The question addressed here is at which biaxial strain in the (11-20) plane the volume per atom of LaYO3 (P3m1) equals 14.699 Å³ to within 0.020 Å³. Calculations with CHGNet 0.3.0+D3(BJ) in the chgnet package are used to answer it. The available runs are restricted to the settings -3.6, -2.4, -1.2 and 0 %.

A first calculation at 0 % gives 14.953 Å³. The last value was too high. Because stretching a crystal usually gives it more volume, the search continued at -1.2 %, where the value is 14.833 Å³. From the last two runs, a linear estimate puts the target at approximately -2.5 %. The next run is therefore at -2.4 %, the nearest setting available, and gives 14.701 Å³. With 14.701 Å³ at -2.4 %, the target of 14.699 Å³ is met. In total, three runs were needed.